## Searching among crystals that contain niobium for a target density of states near the Fermi level

The question is which of 8 crystals that contain niobium reaches a density of states near the Fermi level of 0.31 states/eV per atom, to within 0.02 states/eV per atom. Each candidate is calculated in turn using vdW-DF-cx in Quantum ESPRESSO 7.5. Before these calculations, the structures were relaxed with a different method, PBE+D3(BJ).

The following table gives the known mean atomic mass of each candidate.

```json
[
  {"candidate": "NbMoSe2S2", "structure": "P3m1", "mean atomic mass (u)": 68.5},
  {"candidate": "ZrNbSe4", "structure": "P-3m1", "mean atomic mass (u)": 83.3},
  {"candidate": "NbSeS", "structure": "R3m", "mean atomic mass (u)": 68.0},
  {"candidate": "NbBiC2", "structure": "P6_3mc", "mean atomic mass (u)": 81.5},
  {"candidate": "NbS2", "structure": "R3m", "mean atomic mass (u)": 52.3},
  {"candidate": "NbPC2", "structure": "P6_3mc", "mean atomic mass (u)": 37.0},
  {"candidate": "NbSeS", "structure": "P-3m1", "mean atomic mass (u)": 68.0},
  {"candidate": "NbSbI4Cl4", "structure": "Pmmm", "mean atomic mass (u)": 86.4}
]
```

The choice was guided by earlier results for crystals that contain niobium, among which those with a higher mean atomic mass mostly have a lower density of states near the Fermi level.

The first calculation, for NbPC2, gives 0.72 states/eV per atom.

Too high, so a crystal with a higher mean atomic mass is tried: NbSeS (R3m), at 68.0 u, which gives 0.89 states/eV per atom.

NbSeS (R3m) moves the result away from the target instead of closer, so other factors besides the mean atomic mass matter. The search goes on. Since the value is too high, the next candidate is NbSbI4Cl4, with a higher mean atomic mass of 86.4 u. Its result is 0.30 states/eV per atom.

This is within the tolerance, and the search ended after three runs with this crystal.